Calculations with MACE-MPA-0 in MACE 0.3.16 determine the maximum zone-centre phonon frequency without LO shift of 10 crystals of four elements, one at a time, until one comes to 229.63 cm⁻¹, within 20.00 cm⁻¹. The table lists the volume per atom of each candidate from earlier calculations.

| candidate | structure | volume per atom (Å³) |
|---|---|---|
| Pd2Ru3Si3Ge2 | Cmmm | 13.678 |
| NaLuZr2O6 | Fm-3m | 14.111 |
| TiNi2PdGe4 | Pm | 15.312 |
| Hg6TeSe2S3 | P3m1 | 30.049 |
| ZrHgSeO2 | P4/mmm | 19.332 |
| InTl2AgCl6 | P-3m1 | 31.313 |
| YScGaN3 | P3m1 | 11.895 |
| CeCuAgGe2 | I-4m2 | 19.234 |
| Zr2HfVO8 | C222 | 13.938 |
| TiTaNbC3 | P3m1 | 10.921 |

Earlier results for crystals of four elements show that those with a larger volume per atom mostly have a lower maximum zone-centre phonon frequency without LO shift. This trend guided the choice of candidates.

1. The search starts with YScGaN3, which gives 588.38 cm⁻¹.
2. The result exceeds the target. ZrHgSeO2, whose volume per atom is larger at 19.332 Å³, follows and gives 477.77 cm⁻¹.
3. This is too high, so a crystal with a larger volume per atom is next: Hg6TeSe2S3, at 30.049 Å³. It gives 241.85 cm⁻¹.

The search ends with this crystal, which meets the target of 229.63 cm⁻¹ after three runs.